At which biaxial strain in the (100) plane does the minimum direct gap of Pb4TeSe2S (Cm) come to 0.70 eV, within 0.01 eV? This was determined from HSE06@PBE calculations in GPAW. The structures used were not relaxed with the present method but had been relaxed earlier with PBEsol. Only a fixed set of settings can be used for the runs, namely -1.5, -0.75, 0, +0.75 and +1.5 %.

The first run, at +0.75 %, gives 0.74 eV. As the result is too high and the direction is not yet clear from one point, -0.75 % was tried as well. This gives 0.70 eV. The target of 0.70 eV is thus met within tolerance, and the search stops here.